Let's find, for Si3Ge2SnC2 (Pm), the pressure at which the mean nearest-neighbour distance is 2.0086 Å, allowing 0.0030 Å either way. The calculations are done with r2SCAN in VASP. The runs available to us cover 0, 5, 10, 15 and 20 GPa, and nothing in between.

Our first run is at 0 GPa, and it returns 2.0838 Å. So far the result is too high. We know that pressure usually brings the atoms closer together. That points us to 5 GPa, which comes out at 2.0572 Å.

If the change were linear, the target would be at about 14.1 GPa. Nearest to that is 15 GPa, and the run there gives 2.0162 Å. We moved toward the target but fell short. Continuing in the same direction to 20 GPa gives 1.9998 Å. Here the target, 2.0086 Å, is bracketed by 15 GPa and 20 GPa, and there is nothing available in between. Neither result is close enough. 15 GPa comes nearest, at 2.0162 Å. Interpolating linearly, the target would sit at roughly 17.3 GPa.

Putting it all together, this table has each run in sequence, first to last.

```
pressure (GPa)  mean nearest-neighbour distance (Å)
0                                            2.0838
5                                            2.0572
15                                           2.0162
20                                           1.9998
```